Which of 8 films that contain zinc has a surface energy of 1.23 J/m², within 0.02 J/m²? The surface energy is calculated for one candidate at a time with r2SCAN+D3(BJ) in the unnamed code.

Previous calculations supply the mean nearest-neighbour distance for all candidates. They are listed below.

<table>
<tr><th>candidate</th><th>crystal structure</th><th>film</th><th>mean nearest-neighbour distance (Å)</th></tr>
<tr><td>MgZn2Te3(100)</td><td>Imm2</td><td>10.9 Å</td><td>2.6289</td></tr>
<tr><td>ZnP2(010)</td><td>Pna2_1</td><td>5.1 Å</td><td>2.2094</td></tr>
<tr><td>ZnSiN2(11-20)</td><td>P3m1</td><td>10.7 Å</td><td>1.7564</td></tr>
<tr><td>ZnAlInO4(11-20)</td><td>R3m</td><td>6.6 Å</td><td>1.8937</td></tr>
<tr><td>NaScZn4N4(100)</td><td>P2/m</td><td>17.3 Å</td><td>2.0551</td></tr>
<tr><td>ZnGeO3(11-20)</td><td>R-3</td><td>7.5 Å</td><td>1.8685</td></tr>
<tr><td>ZnO(110)</td><td>P4_2/mnm</td><td>5.9 Å</td><td>1.8675</td></tr>
<tr><td>LiZnP(110)</td><td>half-Heusler</td><td>14.2 Å</td><td>2.4195</td></tr>
</table>

Among films that contain zinc, a larger mean nearest-neighbour distance has in earlier results mostly gone together with a lower surface energy. The search draws on this tendency.

The search starts with LiZnP(110). The result is 0.92 J/m².

Since the value is too low, the next candidate should have a smaller mean nearest-neighbour distance. For ZnP2(010) (2.2094 Å), the result is 1.22 J/m².

The tolerance is satisfied. The search ends with this crystal.